**In search of the right pressure: the band gap of MgZn2O3 (P3m1)**

My question here is simple: what pressure brings the band gap of MgZn2O3 (P3m1) to 1.288 eV, give or take 0.004 eV? To find out, I ran PBE calculations in GPAW. Only the following settings could be computed: 0, 2, 4 and 6 GPa.

I began with 0 GPa, which gives 1.230 eV.

Because I had started at an extreme setting and fallen short, there was only one direction left to go. I moved to 4 GPa and obtained 1.286 eV. This falls within the tolerance, and I stopped there.